Finding the share of Te replaced by Se that gives Te (Pm-3m) the wanted mean nearest-neighbour distance

At which share of Te replaced by Se does the mean nearest-neighbour distance of Te (Pm-3m) reach 2.87 Å, within 0.02 Å? We answer this with PET-OMat-S calculations in UPET 0.3.1. The calculations are limited to a fixed set of settings, namely 0, 37.5, 50, 75 and 100 %.

The search begins at 50 %, with a result of 2.98 Å. This is too high, and a single run does not show which way to go, so a second run follows at 37.5 %. It gives 3.01 Å. A straight line through the last two runs reaches the target at about 96 %. The nearest available setting is 100 %, which gives 2.77 Å. A linear estimate through the two most recent results points to about 74 %. At 75 %, the nearest setting available, we get 2.86 Å. That is within the tolerance, so the search stops here.